# Screening of crystals of space group Pmm2 for a specified formation energy

We sought to identify which of 10 crystals of space group Pmm2 has a formation energy of -0.16 eV/atom, to within 0.02 eV/atom, by calculating the formation energy of one candidate at a time with PBE in Quantum ESPRESSO 7.5.

For each candidate the mean atomic mass is already available, and the values are listed below.

<table>
<tr><th>candidate</th><th>mean atomic mass (u)</th></tr>
<tr><td>Al2In2Sb3As</td><td>90</td></tr>
<tr><td>Li2TiMoO6</td><td>25</td></tr>
<tr><td>Zr3Ti4MoSi8</td><td>49</td></tr>
<tr><td>AlCo</td><td>43</td></tr>
<tr><td>SiSn</td><td>73</td></tr>
<tr><td>ZrTaC2</td><td>74</td></tr>
<tr><td>TaVSe5</td><td>90</td></tr>
<tr><td>Cr3Ga2W3</td><td>106</td></tr>
<tr><td>GeSn2C</td><td>81</td></tr>
<tr><td>Fe3CoNi4Pt4</td><td>103</td></tr>
</table>

Among crystals of space group Pmm2, earlier results show that a higher mean atomic mass generally goes with a higher formation energy. This trend guided the choice of candidates.

We began with Li2TiMoO6, for which the formation energy was calculated to be -2.30 eV/atom.

To raise the value, a candidate with a higher mean atomic mass was selected. Fe3CoNi4Pt4, with 103 u, gave -0.16 eV/atom.

As the value lies within the tolerance, this is the crystal sought, found after two runs.